### Finding a crystal with a given density among crystals of space group I4_1/amd that contain oxygen

This section identifies which of 13 crystals of space group I4_1/amd that contain oxygen has a density of 6.4 g/cm³, within 0.2 g/cm³. We calculated candidates one by one with PBEsol in the unnamed code. The mean atomic mass of each candidate is known and given in the table.

| candidate | mean atomic mass (u) |
|---|---|
| CaO2 | 24 |
| CeO2 | 57 |
| ZrSiO4 | 31 |
| IrO2 | 75 |
| Li2ZnO4 | 20 |
| Sc2O | 35 |
| BiVO4 | 54 |
| Cu2PbO2 | 73 |
| HfO2 | 70 |
| Mn3O4 | 33 |
| ZnAg2O4 | 49 |
| SrCu2O2 | 49 |
| MgV2O4 | 27 |

The choice of candidates followed a trend from earlier results for crystals of space group I4_1/amd that contain oxygen. In these, the mean atomic mass and the density mostly rise together.

1. For HfO2, the first candidate, the density is 8.4 g/cm³.
2. The value is too high. The next candidate, BiVO4, has a lower mean atomic mass of 54 u and gives 6.3 g/cm³.

The result is within the tolerance, so the search ends with this crystal after two runs.